I looked for the pressure at which the band gap of K2AgSbCl6 (Fm-3m) reaches 1.78 eV, within 0.02 eV, by calculating it with GLLB-SC in GPAW. Before these calculations, I relaxed all structures with PBEsol. Only 0, 1, 2 and 4 GPa can be used as settings.

I started at 0 GPa, which gives 2.18 eV. First run: an extreme setting, and the value is too high. There is nothing further out in that direction, so the search moves the other way. 1 GPa gives 2.07 eV. A straight line through the last two runs reaches the target at about 3.6 GPa. The nearest available setting is 4 GPa, which gives 1.79 eV. This is within the tolerance of the target, so I stopped the search here.

The following table gives the complete sequence of runs described above.

```
pressure (GPa)  band gap (eV)
0                        2.18
1                        2.07
4                        1.79
```